Matching a target minimum direct gap within crystals of space group R3 that contain oxygen

Using LDA in GPAW 26.7.0, I calculate the minimum direct gap of 13 crystals of space group R3 that contain oxygen one at a time until one reaches 3.09 eV within 0.10 eV.

For every candidate, the mean atomic mass is known in advance and given below.

```
candidate   mean atomic mass (u)
La2SnPbO6                  69.97
MgZnGe2O6                  33.09
AlIn3O6                    46.74
ScIn3O6                    48.54
Al3GaO6                    24.67
LaScAlInO6                 42.17
HfTiMn2O6                  43.22
Mg2HfTiO6                  37.10
MgZnSn2O6                  42.31
Zn4CdSnO6                  49.05
MgSi2GeO6                  24.91
MgHf2ZnO6                  54.27
Al3InO6                    29.18
```

For crystals of space group R3 that contain oxygen, earlier results link a higher mean atomic mass to a lower value of minimum direct gap in most cases. I pick candidates with this in mind.

First I calculate MgZnSn2O6 and get 2.30 eV. Below the target. A crystal with a lower mean atomic mass comes next, Mg2HfTiO6 with 37.10 u, giving 3.89 eV. Linear estimate from the last two runs: a mean atomic mass of about 39.72 u. Of those left, LaScAlInO6 (42.17 u) is nearest and gives 3.03 eV. This is the crystal I was looking for, so the search ends here.